Searching crystals that contain aluminium for a target effective electron mass

We calculate the effective electron mass of 10 crystals that contain aluminium with mBJ in VASP, one candidate at a time, until one comes within 0.02 mₑ of 0.69 mₑ. Before these calculations, the crystal structures had been relaxed with PBEsol.

Earlier calculations give the minimum direct gap of all candidates, collected in the following table.

| candidate | minimum direct gap (eV) |
|---|---|
| Al4Ga2Sb3As3 (Cm) | 1.057 |
| Al5B2P7 (Imm2) | 1.652 |
| AlBiO4 (P3_221) | 2.758 |
| YScAl2N4 (P2/m) | 1.658 |
| AlGa2BAs4 (Pm) | 0.851 |
| Mg2AlGa3O8 (R-3m) | 5.663 |
| Al4SbAs3 (R3m) | 1.448 |
| Y2AlGaO6 (P-6m2) | 5.302 |
| AlAsO4 (P3_221) | 6.496 |
| AlSbO4 (P3_221) | 4.901 |

Earlier results for crystals that contain aluminium show that those with a larger minimum direct gap mostly have a larger effective electron mass. This guides which candidate to try next. Our first calculation is for YScAl2N4, with a result of 0.44 mₑ. The result is below the target. Next is AlSbO4, whose minimum direct gap is larger at 4.901 eV, and it comes out at 0.69 mₑ. This crystal meets the target within the tolerance. The search took two runs in total.